The task is to find the strain along [010] under uniaxial stress at which the volume per atom of HfSi2O6 (C222) reaches 17.14 Å³, within 0.01 Å³. Calculations with PBE in the unnamed code answer this. Calculations are available only at -2, -1, 0, +1 and +2 %.

The starting point is 0 %. There the value is 17.26 Å³.

A result that is too high calls for a change of setting. The change is chosen because stretching a crystal usually gives it more volume. -2 % is taken next. It yields 17.14 Å³. This is within the tolerance. The search ends here.